For CoWP (Pnma), the pressure is sought at which the lattice parameter b comes to 3.7001 Å within 0.0030 Å. The runs use r2SCAN in VASP 6.6.1. Calculations are available only at the following settings: 0, 3, 6 and 12 GPa.

At 0 GPa, the first run yields 3.7303 Å. Because pressure usually shortens the lattice parameters and the value so far is too high, 3 GPa is the setting to try next. It gives 3.7148 Å.

A straight line through the two latest runs gives about 5.8 GPa. Rounded to the nearest setting, 6 GPa, the run yields 3.7001 Å. This meets the target of 3.7001 Å: 6 GPa gives 3.7001 Å, after three runs.

The complete sequence of runs is summarised below.

```
pressure (GPa)   b (Å)
0               3.7303
3               3.7148
6               3.7001
```